Exercise: at which pressure does the volume per atom of Sc2O3 (R-3c) reach 11.52 Å³, within 0.02 Å³? We answer this with rigid-ion Morse calculations in LAMMPS. Consider only 0, 2, 4 and 6 GPa, since runs at any other setting are not possible here.

We begin at 2 GPa and obtain 11.63 Å³. With the value too high, the next setting is chosen on the side indicated by the fact that pressure lowers the volume per atom. This is 6 GPa, and the result is 11.43 Å³. The line through the two most recent results meets the target at roughly 4.2 GPa. Rounded to an available setting, this is 4 GPa, giving 11.53 Å³. This lies within the tolerance, and the search ends.